**Finding a target effective electron mass among crystals of space group Imm2**

Target: an effective electron mass of 0.383 mₑ, within 0.030 mₑ, among 14 crystals of space group Imm2. Calculations are PBE in the unnamed code, one candidate per run. Listing the band gap of each candidate, taken from calculations done before:

| candidate | band gap (eV) |
|---|---|
| CsGaBrF2 | 3.2 |
| Al2Ga3SbAs4 | 0.4 |
| Li4Ag4S3O | 1.3 |
| SrTi2PbO6 | 2.4 |
| Al2GaSb2As | 0.4 |
| ZnCd2Te3 | 0.7 |
| Hf2SiSnO8 | 2.4 |
| CsKBa4As2Br4 | 1.1 |
| ZnCd2Se3 | 0.6 |
| ZnCd2S3 | 1.2 |
| Ga3As2P | 0.6 |
| ScSbTeS2 | 0.6 |
| Mg3CdHgSe5 | 1.1 |
| Al2Ga2InP5 | 1.5 |

Earlier results for crystals of space group Imm2 show that those with a larger band gap mostly have a larger effective electron mass. I use this to choose the next candidate.

1. The first candidate is CsKBa4As2Br4, and its effective electron mass comes out as 0.292 mₑ.
2. That falls short, so I went to a larger band gap with Li4Ag4S3O (1.3 eV): 0.390 mₑ.

That matches 0.383 mₑ within tolerance, so I have my crystal.